Finding the biaxial strain in the (001) plane at which BaCl2 (Pnma) reaches a target electronic permittivity

Which biaxial strain in the (001) plane gives BaCl2 (Pnma) an electronic permittivity of 3.428, within 0.005? Runs with PBEsol in VASP are carried out until this is settled. Runs are available at -3.6, -2.4, -1.2 and 0 % and at no other settings.

Starting at 0 %, the value comes out as 3.394. An extreme setting was tried first. Its result falls short of the target, which leaves settings on one side only. Next: -1.2 %, with 3.428. This result lies within the tolerance of the target, and the search ends here.